**Screening films that contain germanium by work function**

Using PBE in GPAW, we calculate the work function of 15 films that contain germanium one at a time until one reaches 4.63 eV, within 0.04 eV. From earlier calculations, each candidate has the following mean nearest-neighbour distance:

| candidate | crystal structure | film | mean nearest-neighbour distance (Å) |
|---|---|---|---|
| TiGe2(010) | Fddd | 8.7 Å | 2.610 |
| CoPtGe2(100) | Pmn2_1 | 3.6 Å | 2.431 |
| Si6GeC(11-20) | P3m1 | 5.5 Å | 2.186 |
| HfPtGe2(100) | Pmn2_1 | 5.8 Å | 2.627 |
| WMoSi3Ge(110) | P4mm | 9.2 Å | 2.542 |
| BaPtGe(001) | P2_13 | 10.3 Å | 2.677 |
| Si3Ge3SnC(010) | Cm | 9.5 Å | 2.195 |
| RuGe(001) | P2_13 | 9.8 Å | 2.479 |
| GeC(11-20) | R-3m | 6.5 Å | 1.722 |
| Ta3Si3GeSn2(001) | – | 13 Å, Sn at the surface | 2.651 |
| TiVGe2(100) | Immm | 3.6 Å | 2.532 |
| Co2SiGe(100) | C2/m | 5.8 Å | 2.326 |
| LiAg2Ge(110) | Heusler | 4.5 Å | 2.690 |
| NiPtSiGe(010) | P2_1/m | 5.4 Å | 2.327 |
| TaSiGe(0001) | P3_212 | 6.7 Å | 2.634 |

For films that contain germanium, earlier results link a larger mean nearest-neighbour distance to a smaller work function in most cases. We let this steer the search. Our first choice, Ta3Si3GeSn2(001), yields 4.16 eV. Since the value lies below the target, we move to a smaller mean nearest-neighbour distance and take CoPtGe2(100), at 2.431 Å. It yields 4.67 eV. This is the crystal we are looking for, so the search stops here.